### Finding a target band gap within crystals that contain silicon

Using PBE+D3(BJ) in SIESTA, we calculate the band gap of 12 crystals that contain silicon one by one until a value of 3.604 eV, within 0.200 eV, is found. The table below lists the mean nearest-neighbour distance of the candidates, as obtained in earlier calculations.

\begin{tabular}{lr}
\hline
candidate & mean nearest-neighbour distance (Å) \\
\hline
ZnSiN2 (R-3m) & 1.99 \\
ZnSiN2 (Pna2\_1) & 1.82 \\
GeSiC2 (P3m1) & 1.92 \\
MgSiSb2 (Pna2\_1) & 2.64 \\
SiSe2 (P6\_222) & 2.32 \\
AlAgSi2N4 (I-4) & 1.84 \\
SiS2 (P2\_1/c) & 2.15 \\
SiO2 (I4\_1/amd) & 1.77 \\
Si2GeSn3N8 (Pm) & 1.85 \\
SiPbC2 (P3m1) & 2.02 \\
CaCdSi2O6 (C2/c) & 1.76 \\
SiO2 (rutile) & 1.78 \\
\hline
\end{tabular}

Earlier results for crystals that contain silicon show a tendency for the band gap to be smaller when the mean nearest-neighbour distance is larger. This is used to guide the selection.

A first calculation for MgSiSb2 yields 0.826 eV.

Because this is too low, the search moves to SiS2, a crystal with a smaller mean nearest-neighbour distance of 2.15 Å. Its result is 2.595 eV.

The last two results define a straight line that reaches the target at a mean nearest-neighbour distance of about 1.87 Å. The nearest candidate still available is Si2GeSn3N8, with 1.85 Å, and its result is 1.077 eV.

Against the expected trend, Si2GeSn3N8 moves the result away from the target, which shows that the mean nearest-neighbour distance is not all that counts. We continue the search. Since the result is too low, the next candidate should have a smaller mean nearest-neighbour distance. We choose CaCdSi2O6, with 1.76 Å, and obtain 3.497 eV.

With this result, the crystal sought has been found, after four runs in total.